### The pressure at which Si3Ge (R3m) reaches a given maximum zone-centre phonon frequency without LO shift

Search for the pressure that brings the maximum zone-centre phonon frequency without LO shift of Si3Ge (R3m) to 453 cm⁻¹, within 1 cm⁻¹. The values are calculated with GFN1-xTB in tblite. The set of possible settings is fixed. It consists of 0, 0.5, 1 and 1.5 GPa.

At 1.5 GPa, the first run gives 458 cm⁻¹.

A value that is too high at an end setting leaves one direction open. The search takes that direction. 1 GPa gives 453 cm⁻¹. That meets the tolerance, and the search stops after two runs.